We set out to find which biaxial strain in the (010) plane gives Zn6Te5S (Cm) a density of 5.345 g/cm³, within 0.010 g/cm³, by calculating with PBE in VASP 6.6.1. The calculations can only be run at a fixed set of settings, however: -1, 0, +1 and +2 %.

A first calculation at 0 % comes out at 5.277 g/cm³. So far the value is too low. Since stretching a crystal usually lowers its density, the next setting to try is -1 %, which gives 5.342 g/cm³. This falls within the tolerance of the target, and the search ends after two runs.